# Finding the pressure at which PbSb2O6 (P-31m) reaches a target band gap

The task is to find the pressure at which PbSb2O6 (P-31m) has a band gap of 3.125 eV, to within 0.008 eV. Calculations with HSE06@PBE, performed in GPAW, provide the answer. The calculations use structures that had previously been relaxed with PBE. The setup permits calculations at 0, 1.5, 3, 4.5 and 6 GPa, and no other values can be chosen.

We begin at 6 GPa and obtain 2.955 eV.

An extreme setting was tried first. Its result falls short of the target, which leaves settings on one side only. Next: 3 GPa, with 3.034 eV.

A linear estimate from the last two runs places the target near -0.5 GPa. We therefore run at 0 GPa, the closest setting available, and obtain 3.120 eV.

Since this is within the tolerance, the search is complete.